**Crystals of two elements: search for a crystal with the required transverse speed of sound**

Which of 13 crystals of two elements has a transverse speed of sound of 1.2 km/s, within 0.1 km/s? Candidates were calculated one at a time using PET-MAD-S 1.6 in UPET. From earlier calculations, the volume per atom was available for every candidate:

| candidate | structure | volume per atom (Å³) |
|---|---|---|
| Ca2Sb | I4/mmm | 31.3 |
| Mg2Si | antifluorite | 21.1 |
| ZrAg | P4/mmm | 19.8 |
| BaCl2 | fluorite | 32.9 |
| GaRu | CsCl type | 13.5 |
| CdTe | P6_422 | 31.4 |
| Ta2N | P-31m | 13.3 |
| InTe | rock salt | 30.3 |
| Ag3Pd | Cu3Au type | 16.7 |
| PdTe2 | Pa-3 | 25.3 |
| HgTe | P3_121 | 33.3 |
| CsBr | rock salt | 48.9 |
| LuHg | CsCl type | 23.7 |

Previous results for crystals of two elements had shown that a larger volume per atom was mostly accompanied by a lower transverse speed of sound, and the next pick was based on this. The search started with Ag3Pd, which gave 1.7 km/s. Since the value exceeded the target, Mg2Si was chosen for its larger volume per atom of 21.1 Å³. The result was 5.0 km/s. Mg2Si did not follow the rule of thumb: its result moved away from the target. The volume per atom alone was therefore not decisive, and further candidates were calculated. With the result too high, the search moved to a larger volume per atom: CsBr (48.9 Å³), which gave 1.2 km/s. This crystal matched the requirement, and the search ended after three runs.